### Adjustment of biaxial strain in the (11-20) plane to reach a set volume per atom for HfMoN2 (P-3m1)

This search determined the biaxial strain in the (11-20) plane at which the volume per atom of HfMoN2 (P-3m1) equalled 10.83 Å³ within 0.02 Å³, using PET-MAD-S 1.6 in UPET. Calculations could be carried out only at -2, -1, 0, +1 and +2 %.

The search began at 0 %, where the calculation gave 11.08 Å³.

It was known that stretching a crystal usually gives it more volume. As the value was too high, -2 % was chosen next, and it gave 10.83 Å³.

This met the tolerance, and the search stopped after two runs.